### Tuning the volume per atom of LaAgSO (P3m1) by pressure

The question is at which pressure the volume per atom of LaAgSO (P3m1) reaches 20.511 Å³, to within 0.020 Å³. We answer it by calculation with PET-OMAD-S+D3(BJ) in UPET. We should keep in mind that runs can only be made at the following settings: 0, 0.5, 1 and 1.5 GPa.

The first calculation is done at 0 GPa. It gives 20.832 Å³. The value so far is too high. Since pressure lowers the volume per atom, the next setting should lie on the side this indicates, and so we take 1 GPa, which gives 20.522 Å³. This result is within the tolerance, so the search is finished.